Screening crystals of space group R-3m for a target maximum zone-centre phonon frequency without LO shift

The goal is a maximum zone-centre phonon frequency without LO shift of 665.84 cm⁻¹, within 20.00 cm⁻¹, among 14 crystals of space group R-3m. The candidates are calculated one by one with PET-OMAD-S in UPET.

The table below collects the mean nearest-neighbour distance for every candidate, taken from earlier calculations.

| candidate | mean nearest-neighbour distance (Å) |
|---|---|
| K3Cu3Sb2 | 2.90 |
| Al2Cu5Ag | 2.48 |
| MgZn4GaOs2 | 2.62 |
| Zr3Hf2N5 | 2.25 |
| Sc6GaN7 | 2.21 |
| NaN3 | 1.51 |
| KLuS2 | 2.80 |
| Zn4C3 | 2.02 |
| ZrVC2 | 2.16 |
| GaCuO2 | 1.88 |
| LiYSe2 | 2.80 |
| Al2PN | 2.22 |
| ZrTaC2 | 2.25 |
| Ag5Pt3 | 2.80 |

Earlier results for crystals of space group R-3m show that those with a larger mean nearest-neighbour distance mostly have a lower maximum zone-centre phonon frequency without LO shift, and this guides which candidate to try next. The first candidate is LiYSe2, and its maximum zone-centre phonon frequency without LO shift comes out as 277.47 cm⁻¹. Because the result is too low, we choose Al2Cu5Ag next, whose mean nearest-neighbour distance of 2.48 Å is smaller. Its value is 275.09 cm⁻¹. For Al2Cu5Ag the result went away from the target despite its mean nearest-neighbour distance, a reminder that the rule of thumb is only rough. The search continues. Because the result is too low, we choose ZrVC2 next, whose mean nearest-neighbour distance of 2.16 Å is smaller. Its value is 698.09 cm⁻¹. The linear estimate from the last two results is a mean nearest-neighbour distance of about 2.18 Å, so we take Sc6GaN7, whose mean nearest-neighbour distance of 2.21 Å is nearest among those left. It gives 657.47 cm⁻¹. That matches the target of 665.84 cm⁻¹ closely enough, and this crystal is the one the search was after.